We run tblite 0.8.0 with GFN1-xTB at several values of the strain along [010] under uniaxial stress until the uniaxial stress of AlGaInP3 (Cm) lies within 0.09 GPa of -0.97 GPa. The setup permits runs at -1, -0.5, +0.5 and +1 %. No intermediate or further settings enter the calculation.

Starting at +1 %, we find 0.90 GPa. So far the value is too high. We know that more stretching needs more tensile stress. The next run therefore uses -0.5 % and returns -0.46 GPa. A linear estimate from the last two runs places the target near -1.06 %. We run at -1 %, the closest setting available, and obtain -0.93 GPa. This is close enough to the target of -0.97 GPa, and the protocol ends after three runs.